At which pressure does the lattice parameter c of Sr2CaHf2O7 (I4mm) come to 20.40 Å, within 0.01 Å? Calculations with PET-MAD-S 1.6, run in UPET, are used to answer this. Runs can be performed at the following settings only: 0, 1.5, 3 and 4.5 GPa.

First, 0 GPa is tried, giving 20.55 Å.

So far the result is too high. It is known that pressure usually shortens the lattice parameters. The next setting was therefore 1.5 GPa, which gave 20.48 Å.

A straight line through the last two runs reaches the target at about 3.2 GPa. The nearest available setting, 3 GPa, gives 20.40 Å.

This result lies within the tolerance, so no further runs are needed. Total: three runs.

For reference, the runs are tabulated below in the order in which they were made.

| pressure (GPa) | c (Å) |
|---|---|
| 0 | 20.55 |
| 1.5 | 20.48 |
| 3 | 20.40 |